Selecting from films with (010) faces a crystal of given ionisation energy

This section follows a search among 13 films with (010) faces for an ionisation energy of 6.0 eV, within 0.1 eV, in which the candidates are calculated one at a time with PBE in Quantum ESPRESSO 7.5.

Previous calculations have already established the band gap of the candidates, and these values are listed here.

\begin{tabular}{lrrr}
\hline
candidate & crystal structure & film & band gap (eV) \\
\hline
Li2ZrO3(010) & C2/c & 4.5 Å & 1.82 \\
Pb2O3(010) & P2\_1/c & 8.6 Å & 1.00 \\
Y2O3(010) & Pbcn & 11.6 Å & 2.84 \\
Na3Ag2F5(010) & Immm & 4.9 Å & 1.69 \\
ZnCdHgTe3(010) & Cm & 9.2 Å & 1.11 \\
GaCuAsCl(010) & Cc & 7.9 Å & 1.15 \\
HfO2(010) & Pca2\_1 & 15.2 Å & 3.63 \\
Si2SeC2O7(010) & – & 8 Å, Se at the surface & 2.32 \\
YF3(010) & Pnma & 10.4 Å & 7.17 \\
TiO2(010) & Pnma & 3.8 Å & 3.59 \\
SnPb2SeS2(010) & Cm & 8.5 Å & 1.11 \\
Si2GeSn3(010) & Imm2 & 4.3 Å, H-capped & 0.60 \\
Ti2SiTe6(010) & C2/m & 7.3 Å & 0.45 \\
\hline
\end{tabular}

Earlier results for films with (010) faces show that those with a larger band gap mostly have a higher ionisation energy as well, and this guides the choice among the candidates.

1. Taking ZnCdHgTe3(010) as the first candidate, we obtain an ionisation energy of 5.2 eV.
2. To raise the result, a crystal with a larger band gap is chosen, namely Si2SeC2O7(010) at 2.32 eV, and it yields 6.0 eV.

This is the crystal that was sought, and the search ends here.